# Picking one of the films with (100) faces by its ionisation energy

Take 11 films with (100) faces. We look for an ionisation energy of 5.20 eV, with a tolerance of 0.08 eV. We calculate one crystal after another with PBEsol in GPAW 26.7.0. Here is the mean nearest-neighbour distance of each candidate. We know these from earlier calculations.

| candidate | crystal structure | film | mean nearest-neighbour distance (Å) |
|---|---|---|---|
| Nb2O5(100) | C2/m | 12.9 Å | 1.85 |
| Al2O3(100) | C2/m | 17.2 Å | 1.80 |
| Cd5SeS4(100) | Imm2 | 8.3 Å | 2.48 |
| ZrO2(100) | P4_2/nmc | 3.6 Å | 1.97 |
| Si5C(100) | Imm2 | 3.5 Å | 1.96 |
| SrZnAsF(100) | – | 8 Å, As at the surface | 2.42 |
| Si2GeC(100) | Pmn2_1 | 6.7 Å | 1.98 |
| TeSe(100) | C2 | 22.3 Å | 2.61 |
| In3SbAsP(100) | Imm2 | 4.4 Å | 2.57 |
| SnO2(100) | I4/m | 10.7 Å | 2.04 |
| SiGeN2O(100) | P2_1 | 14.4 Å | 1.70 |

Among films with (100) faces, earlier results link the two properties. A larger mean nearest-neighbour distance mostly comes with a lower ionisation energy. That guides the next choice. The search begins with SrZnAsF(100). Its ionisation energy is 3.66 eV. Too low. We move to Si5C(100), whose mean nearest-neighbour distance is smaller at 1.96 Å. That gives 5.21 eV. This meets 5.20 eV within the tolerance. So the search has found its crystal.